I want the share of In replaced by Al that brings the lattice parameter a of GaIn4Sb3As2 (Cm) to 7.35 Å, within 0.02 Å, and I find it through PET-MAD-S 1.6 calculations in UPET. In this workflow I am limited to the settings 0, 37.5, 50, 87.5 and 100 %.

The run at 50 % comes first and gives 7.50 Å. Too high so far. I need a second point to see the direction, and the run at 0 % gives 7.69 Å. Drawing a straight line through the last two points, I expect the target at about 89 %. The run at 87.5 %, the nearest setting, gives 7.36 Å. With that, the target is met and no further runs are needed.